Which of the crystals of space group Pm meets the density requirement

Among 8 crystals of space group Pm, we look for one whose density equals 6.825 g/cm³ within 0.300 g/cm³. VASP 6.6.1 calculates the density at the AM05 level for one candidate at a time.

We have the mean atomic mass for all candidates in advance, as listed here.

| candidate | mean atomic mass (u) |
|---|---|
| Ta2NbCN2 | 82.5 |
| Ni3PtGe4 | 82.7 |
| HfTi2MoSi4 | 60.3 |
| VCrB7C | 19.1 |
| GaInTeS | 86.1 |
| NiPdPt4Si3 | 114.4 |
| Ni2Ir2SiGe3 | 93.5 |
| Al5SbAsP3 | 42.5 |

Among crystals of space group Pm, those with a higher mean atomic mass mostly have a higher density, according to earlier results. We use this to choose the next candidate. First, Ni2Ir2SiGe3 yields 11.157 g/cm³. That is too high, so the next candidate has a lower mean atomic mass: Al5SbAsP3, at 42.5 u. It gives 3.121 g/cm³. Fitting a straight line to the last two points gives a mean atomic mass of roughly 66.0 u. Of the remaining crystals, HfTi2MoSi4 comes closest at 60.3 u. It yields 6.777 g/cm³. That value meets the target, which identifies this crystal and ends the search.